## Band gap across films that contain aluminium

I used PBEsol in VASP 6.6.1 to find which of 10 films that contain aluminium reaches a band gap of 1.5 eV. The tolerance was 0.1 eV, and each run covered one candidate.

Here is the mean nearest-neighbour distance of each candidate, taken from earlier calculations.

| candidate | crystal structure | film | mean nearest-neighbour distance (Å) |
|---|---|---|---|
| Al2Ga4Sb3As3(010) | Cm | 18.8 Å | 2.505 |
| Al3GaO6(11-20) | R-3 | 9.7 Å | 1.822 |
| AlCu2Ag2(110) | I4mm | 6.3 Å | 2.530 |
| AlIn2Sb2N(11-20) | P3m1 | 4.1 Å | 2.316 |
| Al3Cu2(101) | I4/mmm | 5.4 Å | 2.486 |
| Al2PN(010) | Cm | 10.4 Å | 1.979 |
| ScAl2Ga3N6(10-10) | P31m | 4.8 Å | 1.855 |
| Al2InNiCu2(10-10) | – | 7 Å, In at the surface | 2.469 |
| TiAl2(001) | I4_1/amd | 18.1 Å | 2.713 |
| Al2InN3(10-10) | – | 8 Å, In at the surface | 1.900 |

The choice was guided by earlier results for films that contain aluminium. In those, a larger mean nearest-neighbour distance mostly came with a smaller band gap. The search began with Al2InNiCu2(10-10). That gives 0.0 eV. The value is too low. Next came Al2PN(010), with a smaller mean nearest-neighbour distance of 1.979 Å. That gives 2.4 eV. That is too high. So the next candidate has a larger mean nearest-neighbour distance: AlIn2Sb2N(11-20), at 2.316 Å. It gives 1.5 eV. So AlIn2Sb2N(11-20) fits, with a result of 1.5 eV. I needed three runs to get there.